Screening crystals that contain lanthanum for a specified band gap

Out of 8 crystals that contain lanthanum, the search looks for one with a band gap of 3.4 eV ± 0.1 eV. Each candidate is calculated in turn with PBE+rVV10L in VASP. The crystal structures were relaxed beforehand with LDA. The mean atomic mass of each candidate is already known and is listed below.

| candidate | mean atomic mass (u) |
|---|---|
| LaLuAl2O6 (I-42m) | 46 |
| LaScTaNbO8 (C2) | 49 |
| La2ScHf (Pmm2) | 125 |
| LaScTa2O8 (C2) | 56 |
| La2ScV (Pmm2) | 93 |
| La2ScTa (Pmm2) | 126 |
| LaScNb2O8 (C2) | 41 |
| La2ScTi (Pmm2) | 93 |

The search draws on a tendency seen in earlier results for crystals that contain lanthanum, where those with a higher mean atomic mass mostly have a smaller band gap. For La2ScV, the first crystal calculated, the band gap is 0.0 eV. Too low, so the search moves to a lower mean atomic mass. LaScNb2O8, with 41 u, gives 3.3 eV. This crystal is the one that was sought, and the search ends here.